### Search among crystals of space group I4/mmm for a target volume per atom

Using SIESTA 5.4.2 and vdW-DF-C09, the volume per atom is calculated for candidates from a set of 10 crystals of space group I4/mmm, one at a time, until a value within 0.400 Å³ of 23.938 Å³ is found. Candidates and their known mean atomic mass:

| candidate | mean atomic mass (u) |
|---|---|
| Sr2PbO4 | 63.78 |
| HgGe4S5 | 65.14 |
| CdGe4S5 | 56.32 |
| Ca2CdN2 | 44.12 |
| Sn4PbSe5 | 107.69 |
| In | 114.82 |
| Hf2Cu | 140.18 |
| Ba2Fe2S2OF2 | 56.05 |
| Ge5Te4S | 90.56 |
| PdPb2 | 173.61 |

Selection rule, valid for crystals of space group I4/mmm: a higher mean atomic mass mostly indicates a larger volume per atom, according to earlier results.

1. Candidate 1: Sr2PbO4. Calculated volume per atom: 16.472 Å³.
2. To raise the result, Hf2Cu is chosen, whose mean atomic mass is higher (140.18 u). Its value is 18.034 Å³.
3. Since the value falls short of the target, the search moves to a higher mean atomic mass. PdPb2, at 173.61 u, gives 23.899 Å³.

This crystal is the one sought, and the search ends.